Searching crystals that contain oxygen for a chosen density of states near the Fermi level

The task is to find which of 12 crystals that contain oxygen has a density of states near the Fermi level of 0.633 states/eV per atom, within 0.010 states/eV per atom. The density of states near the Fermi level is calculated for one candidate at a time with LDA in SIESTA. Earlier calculations have already provided the volume per atom of these candidates. They are listed here.

```json
[
  {"candidate": "NbWO4", "structure": "Cmmm", "volume per atom (Å³)": 11.12},
  {"candidate": "Ca2NbSnO6", "structure": "P4/mmm", "volume per atom (Å³)": 12.70},
  {"candidate": "Cu2O", "structure": "antifluorite", "volume per atom (Å³)": 10.45},
  {"candidate": "HfCu2SnO4", "structure": "Cm", "volume per atom (Å³)": 12.97},
  {"candidate": "MgCd2CoO4", "structure": "P3m1", "volume per atom (Å³)": 13.21},
  {"candidate": "BaCu3O4", "structure": "Cmmm", "volume per atom (Å³)": 14.36},
  {"candidate": "VO2", "structure": "fluorite", "volume per atom (Å³)": 8.45},
  {"candidate": "RuBiO3", "structure": "R3m", "volume per atom (Å³)": 12.11},
  {"candidate": "CoPt3O6", "structure": "Cmmm", "volume per atom (Å³)": 10.73},
  {"candidate": "NbVO4", "structure": "Cmmm", "volume per atom (Å³)": 10.52},
  {"candidate": "MgGeI2O2", "structure": "Pmm2", "volume per atom (Å³)": 19.92},
  {"candidate": "GeSnCl2O2", "structure": "P4mm", "volume per atom (Å³)": 15.77}
]
```

Earlier results for crystals that contain oxygen show that those with a larger volume per atom mostly have a lower density of states near the Fermi level. This guides which candidate to try next.

For the first candidate, Ca2NbSnO6, the calculation gives 0.324 states/eV per atom. Too low, so we choose a smaller volume per atom. The next candidate is VO2 (8.45 Å³), which gives 0.627 states/eV per atom. This is the crystal the search was looking for.